Question: which of 11 crystals that contain iron has a maximum zone-centre phonon frequency without LO shift of 756 cm⁻¹, within 20 cm⁻¹? The maximum zone-centre phonon frequency without LO shift is calculated with PET-OMat-S in UPET, one candidate at a time.

Earlier calculations give the volume per atom of each candidate:

| candidate | structure | volume per atom (Å³) |
|---|---|---|
| FeNi3CuPt3 | P-4m2 | 12.96 |
| La2MnFeO6 | R-3 | 12.45 |
| Fe6SiGe | P4/mmm | 11.70 |
| FePd3 | C2/m | 14.03 |
| Fe4CoPd | Pm | 12.36 |
| CrGaFeCo | F-43m | 12.39 |
| MnFeAgGe | F-43m | 14.48 |
| MnFe2Ni5Pd4 | Pmmm | 12.83 |
| Y2MnFePb2 | P-4m2 | 23.62 |
| Y2AlFeO6 | Fm-3m | 10.49 |
| FeNiPdRh | Pmmm | 13.23 |

Earlier data on crystals that contain iron help here. Those with a larger volume per atom tend to have a lower maximum zone-centre phonon frequency without LO shift. So the volume per atom points to the next candidate.

First candidate: FeNi3CuPt3, giving 251 cm⁻¹. Since the result is too low, the next candidate has a smaller volume per atom. This is Y2AlFeO6, with 10.49 Å³. Its result: 905 cm⁻¹. Linear estimate from the last two results: a volume per atom of about 11.05 Å³. The nearest remaining candidate is Fe6SiGe (11.70 Å³). Result: 325 cm⁻¹. Summary of the search. Expected range of the volume per atom: 10.49 Å³ to 11.70 Å³. Untried candidates in that range: none. Closest result: Y2AlFeO6, with 905 cm⁻¹. The search ends without finding the wanted crystal.